We seek the biaxial strain in the (001) plane at which ZrAl2O5 (Cmcm) has a band gap of 4.572 eV, within 0.010 eV. The answer comes from PBEsol calculations in the unnamed plane-wave code. The available settings are 0, +1, +2 and +3 %. No others can be used.

A first run at 0 % gives 4.773 eV. The search started from an extreme setting. That run gave a value that was too high. All remaining settings therefore lie on one side. The next choice was +1 %, which gave 4.729 eV. This moved toward the target, but not far enough. We go further, to +2 %. The result is 4.668 eV. Drawing a straight line through the last two results gives about +3.6 %. The run at +3 %, the nearest setting, yields 4.572 eV. This meets the target of 4.572 eV within the tolerance. The search ends after four runs.